The question is at which biaxial strain in the (0001) plane the volume per atom of Sn5Se7S3 (P3m1) comes to 25.986 Å³ to within 0.090 Å³. It is answered by calculations with r2SCAN+D3(BJ) in VASP 6.6.1. The protocol allows calculations at -3, -1.5, 0, +1.5 and +3 % and at no intermediate or further settings.

The first run is made at 0 % and gives 25.260 Å³.

The current result is too low. It is known that stretching a crystal usually gives it more volume, so the search moves to +3 %, where the value is 26.043 Å³. The value is within the tolerance, which ends the search after two runs.